Finding the biaxial strain in the (0001) plane for a target minimum direct gap in TiAsCl (P3m1)

At which biaxial strain in the (0001) plane does the minimum direct gap of TiAsCl (P3m1) reach 1.23 eV, within 0.01 eV? We answer this with TASK calculations in GPAW 26.7.0. Structures come from an earlier relaxation with PBE+D3(BJ). Only the settings -1, -0.5, 0, +0.5 and +1 % are available for runs.

We start at 0 % and obtain 1.25 eV.
The value is too high. With a single point the direction is unclear, so we try −0.5 %, which gives 1.23 eV.
The result lies within the tolerance, and the search ends after two runs.